The question is which of 12 crystals that contain oxygen reaches an effective electron mass of 0.39 mₑ, with a tolerance of 0.03 mₑ. Candidates are calculated individually with PBEsol in VASP.

Earlier calculations give the band gap for every candidate, as shown in the following table.

| candidate | band gap (eV) |
|---|---|
| LiTa2HO6 (R3) | 3.50 |
| Ta2Hg2O7 (Fd-3m) | 0.56 |
| MgHfO3 (Pnma) | 4.49 |
| ScGaSiGeO7 (P1) | 3.84 |
| NaBO2 (P2_1/c) | 4.25 |
| Ba2AlSbO6 (P4/mmm) | 0.38 |
| SnSiO4 (I-4m2) | 1.98 |
| CaHfAl2O6 (I-42m) | 3.09 |
| KBiO2 (R-3m) | 0.86 |
| NaHO (Pbcm) | 3.40 |
| Li4Cd2SiGeO8 (Pm) | 2.62 |
| Zn2Al2CdO6 (R3m) | 0.64 |

To steer the search, the trend from earlier results for crystals that contain oxygen is used. Where the band gap is larger, the effective electron mass is mostly larger as well.

The first candidate is Ba2AlSbO6, with an effective electron mass of 0.23 mₑ.

To bring the value up, KBiO2 is calculated next, with a larger band gap of 0.86 eV. It yields 0.34 mₑ.

The result is too low, so the next candidate has a larger band gap: Li4Cd2SiGeO8, at 2.62 eV. It gives 0.38 mₑ.

This crystal is the one that was looked for, and the search ends here.